**Finding the biaxial strain in the (001) plane that gives Nb3Al5 (Pmmm) a chosen in-plane stress**

The biaxial strain in the (001) plane is adjusted until the in-plane stress of Nb3Al5 (Pmmm) lies within 0.3 GPa of 2.8 GPa. Each run uses PET-OMat-S as implemented in UPET. Only the settings -1.5, -0.75, +0.75 and +1.5 % are accessible in the calculations.

A first calculation is made at +0.75 %. It yields 1.5 GPa.

The last result was too low. The correction follows from the fact that more stretching needs more tensile stress. The next run was made at +1.5 %. This gave 2.7 GPa. The result meets the target of 2.8 GPa within the tolerance. No further run is needed, and the search ends after two runs.